# Finding the share of O replaced by S at which ZnO (zinc blende) reaches a given transverse speed of sound

Calculations with SevenNet-0 in SevenNet are used to find the share of O replaced by S that brings the transverse speed of sound of ZnO (zinc blende) to 2.572 km/s, within 0.001 km/s. Calculations are available only at the following settings: 0, 25, 50, 75 and 100 %.

The search begins at 100 %, with a result of 2.816 km/s. A value that is too high at an extreme setting leaves one direction open. The search moves to 50 %, which gives 2.572 km/s. This is within the tolerance, which ends the search after two runs.